# Screening of germanium-doped crystals by substitution energy

The question addressed was which of 11 germanium-doped crystals would have a substitution energy of 0.95 eV with a tolerance of 0.09 eV. Calculations with PBEsol in VASP were performed on one candidate at a time.

Values of the distance to the site's neighbours for each candidate were available from earlier calculations and are listed in the following table.

```
candidate	crystal structure	defect	mean distance to neighbours (Å)
Co2NiS4	spinel	Ge-doped, cell of 28 atoms	2.3644
Na3SbO4	P-43n	Ge-doped, cell of 32 atoms	1.7736
MoPO5	P4/n	Ge-doped, cell of 28 atoms	1.7369
Al4InAs2P3	Imm2	Ge-doped, cell of 30 atoms	2.4192
HfTi3Si8	C222	Ge-doped, cell of 24 atoms	2.7016
Mg4PbAs2P2	P4/mmm	Ge-doped, cell of 36 atoms	3.1789
ZnCuAgSiTe4	I-4	Ge-doped, cell of 32 atoms	2.6406
Li6Tl5Cd	P3m1	Ge-doped, cell of 36 atoms	3.0625
Al3Cu2	I4/mmm	Ge-doped, cell of 25 atoms	2.7956
NaPN2	I-42d	Ge-doped, cell of 32 atoms	1.8281
Ga4As3N	P-43m	Ge-doped, cell of 32 atoms	2.4411
```

For germanium-doped crystals, previous results indicated that the distance to the site's neighbours and the substitution energy mostly moved in opposite directions, those with a larger distance to the site's neighbours having a lower substitution energy. This informed the selection.

Starting with Ge-doped MoPO5, the calculation gave 2.25 eV. To lower the result, a candidate with a larger distance to the site's neighbours was selected, namely Ge-doped Co2NiS4 (2.3644 Å). It gave 0.95 eV. This crystal satisfied the requirement of 0.95 eV, and the search closed after two runs.